Which of 8 crystals that contain sulfur has a band gap of 1.98 eV, to within 0.04 eV, is determined by calculating one candidate after another with B3LYP in VASP 6.6.1. Prior to these calculations, all structures had been relaxed with PBE+D3(BJ).

For all candidates, the mean atomic mass is available beforehand. The values are listed below.

| candidate | structure | mean atomic mass (u) |
|---|---|---|
| ZrSnSe2S2 | P3m1 | 72.00 |
| Mo2Se3S | P-3m1 | 76.81 |
| TiSn2S6 | P-3m1 | 53.07 |
| Mo2Se3S | P3m1 | 76.81 |
| SiS2 | P2_1/c | 30.74 |
| Sn3Se2S4 | P-3m1 | 71.37 |
| GeSeS | Ima2 | 61.22 |
| SnS2 | CdI2 type | 60.94 |

Among crystals that contain sulfur, earlier results indicate that the band gap is mostly smaller where the mean atomic mass is higher. This trend was used in selecting candidates. For Mo2Se3S (P3m1), the first candidate, the band gap is calculated to be 1.64 eV. A crystal with a lower mean atomic mass is required because the result lies below the target. Sn3Se2S4, with a mean atomic mass of 71.37 u, is calculated next and gives 1.90 eV. With the result below the target, GeSeS is selected next for its lower mean atomic mass of 61.22 u. This yields 2.48 eV. The search for a crystal with 1.98 eV was ended after three runs. The results indicate that such a crystal should have a mean atomic mass between 61.22 u and 71.37 u, yet the untried candidates all lie outside this range. The closest result is that of Sn3Se2S4, 1.90 eV.